## A screen of crystals of three elements for a chosen minimum direct gap

The target is a minimum direct gap of 0.741 eV, within 0.100 eV, and the candidates are 14 crystals of three elements. Calculations with PBE in CP2K are run for one candidate after another.

Earlier calculations provide the mean nearest-neighbour distance for every candidate, as shown in the following table.

```
candidate,mean nearest-neighbour distance (Å)
ScAlN2 (I4_1/amd),2.0469
Zn5Se2S3 (R3m),2.3851
MgCd7Se8 (P3m1),2.6791
InBO3 (R-3c),1.5546
GaBiO3 (I4/mcm),2.1005
Pb3SeS2 (Immm),3.0088
CaTa2O6 (P4_2/mnm),2.0220
NaInS2 (R-3m),2.7347
AlGa2Sb3 (I-4m2),2.6973
ScAlO3 (Cm),1.8787
GeSn5O6 (Cm),2.2083
ZrHfSe4 (I4_1/a),2.6311
AlB2As3 (I-4m2),2.1870
ScBiO3 (cubic perovskite),2.2102
```

The choice of candidates is guided by earlier results for crystals of three elements: there, a larger mean nearest-neighbour distance mostly comes with a smaller minimum direct gap.

Starting with Zn5Se2S3, the calculated minimum direct gap is 1.321 eV.

Since the value is too high, a candidate with a larger mean nearest-neighbour distance is chosen next. This is ZrHfSe4, whose mean nearest-neighbour distance is 2.6311 Å, and its result is 0.713 eV.

That meets the target of 0.741 eV within the tolerance, and the search stops after two runs.